Finding the biaxial strain in the (001) plane that gives Ta (bcc) a chosen strain normal to the plane

Our task concerns Ta (bcc). We look for the biaxial strain in the (001) plane at which its strain normal to the plane is 1.283 %, within 0.200 %. The calculations use PBE and run in GPAW 26.7.0. Keep in mind that only a few settings are available. They are -2, -1, +1 and +2 %.

We begin at +1 %. The first run gives -1.144 %. The current value is too low. Here the physics helps, since a crystal that is stretched in a plane usually gets thinner across it. The next setting is therefore -2 %. It gives 2.481 %.

The last two runs define a straight line. That line hits the target near -1.0 %. We run at -1 %, the nearest setting, and obtain 1.183 %. The result is close enough to the target of 1.283 %. We can stop the search now.